# Young's modulus among crystals of space group I-4 that contain arsenic

Goal: find, among 10 crystals of space group I-4 that contain arsenic, a crystal whose Young's modulus is within 2 GPa of 99 GPa. The Young's modulus of each candidate is calculated separately with PET-OMat-S+D3(BJ) in UPET 0.3.1. The candidates and their formation energies, as obtained in earlier calculations, are as follows.

| candidate | formation energy (eV/atom) |
|---|---|
| Ga4InAs5 | -0.2593 |
| Ga4InAsP4 | -0.3345 |
| Ga4InAs4P | -0.2759 |
| Al5AsP4 | -0.5433 |
| MgCdSn2As4 | -0.1553 |
| In5AsP4 | -0.1805 |
| MgZnSi2As4 | -0.1904 |
| AlGa4As5 | -0.3129 |
| Ga5Sb4As | -0.1214 |
| Ga5AsP4 | -0.3802 |

The search draws on a trend seen earlier for crystals of space group I-4 that contain arsenic: a higher formation energy mostly comes with a lower Young's modulus.

1. The search begins with Ga5AsP4, which gives 120 GPa.
2. That is too high, so a crystal with a higher formation energy comes next: Ga4InAs5, with a formation energy of -0.2593 eV/atom. It gives 85 GPa.
3. The last two results, on a straight line, place the target near a formation energy of -0.3077 eV/atom. We take AlGa4As5, the closest of the rest at -0.3129 eV/atom, and obtain 100 GPa.

The calculation for AlGa4As5 gives 100 GPa, which meets the target. In total, three runs were needed.